I sought the pressure at which the band gap of K3InCl6 (Fm-3m) comes to 5.742 eV with a tolerance of 0.030 eV, running HSE06@PBE calculations in GPAW at several settings. I did not relax the structures with the method used for the properties but beforehand, with r2SCAN. The available data are limited to the settings 0, 1.5, 3 and 4.5 GPa.

I started the search at 0 GPa, where the value comes out as 5.106 eV.

I began at one end of the range of settings, and the result there was too low. All remaining candidates lie on the opposite side, so the second run uses 1.5 GPa. It gives 5.341 eV.

The straight line through the previous two results meets the target near 4.1 GPa. I chose 4.5 GPa as the closest setting and obtained 5.736 eV.

That is close enough to 5.742 eV, and the search is complete.